We look for a formation energy of -2.064 eV/atom, within 0.100 eV/atom, among 13 crystals that contain strontium. Each candidate is calculated in turn with PBEsol in the unnamed plane-wave code. Earlier calculations give the following values of volume per atom for the candidates.

| candidate | structure | volume per atom (Å³) |
|---|---|---|
| Sr6GeSN2 | P4/mmm | 25.8 |
| BaSrZrNbO6 | F-43m | 13.8 |
| SrGa2Au3 | P6/mmm | 20.2 |
| Sr2InSbS6 | Pmm2 | 25.9 |
| SrGeSn | P-6m2 | 28.5 |
| Sr2NiCuP2 | P-6m2 | 19.7 |
| BaSrTi2O6 | P4/mmm | 12.1 |
| Sr2Ti2Sb2OF2 | I4/mmm | 19.1 |
| SrCa | Pmma | 46.3 |
| SrS | rock salt | 26.6 |
| SrZrAl2O6 | I-42m | 10.1 |
| SrAgO2 | P4/mmm | 14.5 |
| SrCaSn2O6 | Amm2 | 13.3 |

To choose among the candidates, we use what earlier results show for crystals that contain strontium: a larger volume per atom mostly comes with a higher formation energy.

1. The first candidate is SrZrAl2O6, with a formation energy of -3.104 eV/atom.
2. Too low, so a larger volume per atom is wanted next. Sr2Ti2Sb2OF2, with 19.1 Å³, gives -2.293 eV/atom.
3. A linear estimate through the last two points gives a volume per atom of about 21.6 Å³. The remaining crystal closest to that is SrGa2Au3, at 20.2 Å³. It comes out at -0.485 eV/atom.
4. Since the value lies above the target, we take Sr2NiCuP2, whose volume per atom is smaller at 19.7 Å³. Its result is -0.876 eV/atom.

Summary after four runs: the wanted crystal should have a volume per atom somewhere between 19.1 Å³ and 19.7 Å³, going by the results and the rule behind the search. The untried candidates all lie outside this range, so the search ends here. The closest value obtained was -2.293 eV/atom, for Sr2Ti2Sb2OF2.